Screening crystals that contain arsenic for a prescribed minimum direct gap

Which of 8 crystals that contain arsenic has a minimum direct gap of 1.077 eV, within 0.090 eV? Candidates are calculated one at a time with HLE16 in VASP 6.6.1. Structure relaxation had been done separately with r2SCAN. The table gives the known mean atomic mass for every candidate.

| candidate | mean atomic mass (u) |
|---|---|
| CuPbAsO4 (P-1) | 58.52 |
| Al5As3P2 (R3m) | 42.16 |
| Ga5As3P2 (R3m) | 63.53 |
| Al4SbAs2P (R3m) | 51.31 |
| Al2Ga3As5 (R3m) | 63.77 |
| In5As3P2 (R3m) | 86.08 |
| Al6SbAsP4 (C222) | 40.21 |
| Al2Ga4Sb3As3 (P3m1) | 76.91 |

The choice of candidates is guided by earlier results for crystals that contain arsenic. In these, the minimum direct gap is mostly smaller when the mean atomic mass is higher. The first candidate is In5As3P2, with a minimum direct gap of 0.401 eV. This result is too low, so the next candidate should have a lower mean atomic mass. It is Al2Ga3As5, with a mean atomic mass of 63.77 u, and gives 1.132 eV. This crystal is the one that was sought. Its value matches the target of 1.077 eV within the tolerance.